My aim was a crystal with a formation energy of -0.5738 eV/atom, within 0.0900 eV/atom, chosen from 10 crystals of space group P3. I calculated each candidate's formation energy in turn with PBE in VASP. For each candidate, the mean nearest-neighbour distance is known from earlier calculations. Here are the values.

| candidate | mean nearest-neighbour distance (Å) |
|---|---|
| Si2GeSnO8 | 1.6911 |
| LiAgI2O6 | 1.9220 |
| Si2GeSnS8 | 2.1683 |
| Si2GeSnSe8 | 2.3291 |
| TiTa3Cr2C6 | 2.0205 |
| RbKAl2Ge2O8 | 1.9428 |
| Ge7Sn5 | 2.5995 |
| Si2GeSnTe8 | 2.5786 |
| K3SO2 | 2.1768 |
| LiMoP2O8 | 1.5890 |

In earlier results for crystals of space group P3, a larger mean nearest-neighbour distance is mostly paired with a higher formation energy. I used that pattern to decide which candidate to try.

The first candidate is Si2GeSnSe8, and its formation energy comes out as -0.1026 eV/atom. Since the value is too high, I chose Si2GeSnS8, with a mean nearest-neighbour distance of 2.1683 Å, which is smaller. The result is -0.2422 eV/atom. The linear estimate from the last two results is a mean nearest-neighbour distance of about 1.7863 Å. Si2GeSnO8, with 1.6911 Å, is nearest among those left and gives -2.1115 eV/atom. Drawing a straight line through the last two results, I expect the target near a mean nearest-neighbour distance of 2.0836 Å. The closest candidate left is TiTa3Cr2C6, at 2.0205 Å, which gives 0.0374 eV/atom. By a straight line through the last two points, the target should lie at a mean nearest-neighbour distance near 1.9268 Å. I chose LiAgI2O6 (1.9220 Å) and got -0.6341 eV/atom. This is the crystal I was looking for, and the search ends after five runs.